Here the search runs over 10 films with (001) faces, seeking an electron affinity of 3.7 eV within 0.1 eV. We compute one candidate at a time, with SCAN in VASP 6.6.1. The crystal structures had been relaxed beforehand with a different method, PBEsol. We already have the band gap for each candidate from previous calculations:

| candidate | crystal structure | film | band gap (eV) |
|---|---|---|---|
| LaNbO4(001) | I4_1/a | 11.5 Å | 4.317 |
| YN(001) | – | 15 Å, Y at the surface | 0.520 |
| Zn2Te3O8(001) | C2/c | 5.8 Å | 3.680 |
| NaCl(001) | rock salt | 14.0 Å | 5.910 |
| LiBr(001) | rock salt | 8.1 Å | 5.756 |
| TaAlO4(001) | – | 10 Å, O at the surface | 3.408 |
| TiO2(001) | Pnma | 4.5 Å | 2.529 |
| Sn3Se2O4(001) | – | 8 Å, Se at the surface | 0.901 |
| MgO(001) | rock salt | 8.4 Å | 4.174 |
| Sc3Al2N5(001) | Immm | 22.8 Å | 0.916 |

Earlier results for films with (001) faces show that those with a larger band gap mostly have a smaller electron affinity. This guides the choice of the next candidate.

Our first choice is TiO2(001). Its electron affinity is 4.2 eV.

The result lies above the target. We therefore move to TaAlO4(001), with a larger band gap of 3.408 eV, and obtain 3.7 eV.

The search is therefore over: this crystal meets the requirement.